Problem: find the strain along [001] under uniaxial stress for which the mean nearest-neighbour distance of AlCo (CsCl type) is 2.4373 Å, within 0.0007 Å. Method: calculations with PBEsol, carried out in the unnamed plane-wave code. The available settings are -2, -1, 0, +1 and +2 %, and no other values can be run.

The search begins with a run at 0 %, which gives 2.4444 Å. It is known that stretching a crystal usually moves its atoms apart. Since the value so far is too high, this points the search toward -1 %, and that setting gives 2.4410 Å. A straight line through the last two runs reaches the target at about -2.1 %. The nearest available setting is -2 %, which gives 2.4377 Å. No more runs are needed, since this result is within the tolerance of the target.